For 10 crystals that contain silicon, the aim is to find one with a band gap of 3.21 eV (tolerance 0.10 eV). The band gap was obtained one candidate at a time, using LDA in GPAW 26.7.0.

Values of mean nearest-neighbour distance known from earlier calculations are listed below for each candidate:

\begin{tabular}{lr}
\hline
candidate & mean nearest-neighbour distance (Å) \\
\hline
SiGeSn2 (P-4m2) & 2.588 \\
CuSiB (P6\_3/mmc) & 2.167 \\
ZnCu2SiTe4 (I-42m) & 2.515 \\
Si10GeC (Cm) & 2.190 \\
SiGeO4 (P-42\_1m) & 1.789 \\
SiGeO4 (Cmmm) & 1.800 \\
WMoSi2Ge2 (Amm2) & 2.610 \\
Si3Ge (R-3m) & 2.355 \\
YTaSiGeO8 (I-4m2) & 1.768 \\
Hg3SiTe (Pmmm) & 2.729 \\
\hline
\end{tabular}

For crystals that contain silicon, earlier results show that a larger mean nearest-neighbour distance mostly goes with a smaller band gap. This was used to guide the choice.

1. Hg3SiTe was calculated first and gives 0.00 eV.
2. To bring the result up, SiGeO4 (Cmmm) was tried, having a smaller mean nearest-neighbour distance of 1.800 Å. It gives 3.21 eV.

The search therefore stops here, since this is the crystal that was sought.